The goal is to find the biaxial strain in the (010) plane that gives Al4W (Cm) a volume per atom of 15.894 Å³, within 0.020 Å³. Calculations with PET-OMat-S in UPET are used for this. The set of possible settings is -1, -0.5, 0, +0.5 and +1 %, and no others can be run.

A first run is made at 0 %. It gives 16.129 Å³. So far the result is too high. Since stretching a crystal usually gives it more volume, the next setting should be -1 %. The run with -1 % gives 15.906 Å³. This is within the tolerance. The search is complete.